We want to find, among 13 crystals of space group R-3, a crystal with an elastic constant C13 of 165 GPa, allowing 6 GPa either way. The elastic constant C13 is calculated for one candidate after another with PET-OMat-S+D3(BJ) in UPET 0.3.1. Earlier calculations give the volume per atom for every candidate, as shown in the following table.

```json
[
  {"candidate": "BiSbI6", "volume per atom (Å³)": 41.23},
  {"candidate": "YScB2S6", "volume per atom (Å³)": 20.08},
  {"candidate": "Al6MoO12", "volume per atom (Å³)": 9.12},
  {"candidate": "HfSn2S6", "volume per atom (Å³)": 22.36},
  {"candidate": "Cu2GeCl6", "volume per atom (Å³)": 21.22},
  {"candidate": "Al6TeO12", "volume per atom (Å³)": 9.19},
  {"candidate": "Na2MoSnO6", "volume per atom (Å³)": 11.79},
  {"candidate": "LuScB2S6", "volume per atom (Å³)": 19.57},
  {"candidate": "Na2SnTeO6", "volume per atom (Å³)": 11.80},
  {"candidate": "ZnSnS3", "volume per atom (Å³)": 20.96},
  {"candidate": "HgSnS3", "volume per atom (Å³)": 22.64},
  {"candidate": "LaScB2S6", "volume per atom (Å³)": 21.50},
  {"candidate": "ScInB2S6", "volume per atom (Å³)": 19.00}
]
```

When we look at earlier results for crystals of space group R-3, a larger volume per atom tends to go with a lower elastic constant C13. That gives us a sensible way to choose.

Our first calculation is for HgSnS3, with a result of 22 GPa. To bring the value up toward the target, we try Al6MoO12, with a smaller volume per atom of 9.12 Å³. The result is 162 GPa. We are now close enough to the target of 165 GPa, and this crystal is the one we wanted.